## Volume per atom of EuTiO3 (cubic perovskite) as a function of biaxial strain in the (001) plane

For EuTiO3 (cubic perovskite), which biaxial strain in the (001) plane gives a volume per atom of 12.362 Å³? Within 0.010 Å³ is close enough. Calculations with SevenNet-l3i5 in SevenNet will tell. Bear in mind that the runs are limited to 0, +0.5, +1 and +1.5 %.

We start at 0 %. The result is 12.199 Å³. So far the value is too low. Since stretching a crystal usually gives it more volume, the search moves to +0.5 %. The result is 12.278 Å³. A straight line through the last two runs reaches the target at about +1.03 %. The nearest setting available is +1 %. It gives 12.359 Å³. The target is met, so the search finishes.